Search for a target ionisation energy among films with (001) faces

Among 14 films with (001) faces, one with an ionisation energy of 4.25 eV, to within 0.10 eV, is sought. Each candidate is calculated in turn with r2SCAN in the unnamed code.

Earlier calculations provide the mean nearest-neighbour distance of all candidates. They are listed here.

| candidate | crystal structure | film | mean nearest-neighbour distance (Å) |
|---|---|---|---|
| RbF(001) | rock salt | 8.6 Å | 2.7874 |
| Na2Be2O3(001) | P2_1/c | 12.3 Å | 1.7780 |
| Pb2TeSe(001) | C2/m | 14.5 Å | 2.9943 |
| AlSiP3(001) | Pnma | 6.1 Å | 2.2672 |
| BaTiS4(001) | C2/c | 5.6 Å | 2.3087 |
| HfTe2(001) | Fd-3m | 14.1 Å | 2.8353 |
| TiO2(001) | I4_1/amd | 9.6 Å | 1.9313 |
| Ca2VN3(001) | C2/c | 17.2 Å | 1.9807 |
| LaYO3(001) | C2/m | 17.2 Å | 2.2812 |
| Sr2NF(001) | Fd-3m | 13.2 Å | 2.5575 |
| Zn2CuAs2O8(001) | P-1 | 18.8 Å | 1.7455 |
| TaGaO4(001) | P2/c | 12.4 Å | 1.9022 |
| CuPbAsO4(001) | P-1 | 15.0 Å | 1.8193 |
| LuGaO3(001) | C2/m | 11.9 Å | 1.8955 |

Earlier data on films with (001) faces show that the ionisation energy is mostly lower where the mean nearest-neighbour distance is larger. This holds for films with (001) faces and directs the search.

First, Zn2CuAs2O8(001) is calculated: 7.63 eV.

The result exceeds the target. HfTe2(001), whose mean nearest-neighbour distance is larger at 2.8353 Å, follows and gives 5.16 eV.

With the value too high, the next candidate is Pb2TeSe(001), with a larger mean nearest-neighbour distance (2.9943 Å). It yields 4.24 eV.

This crystal satisfies the target, and no further candidates are needed.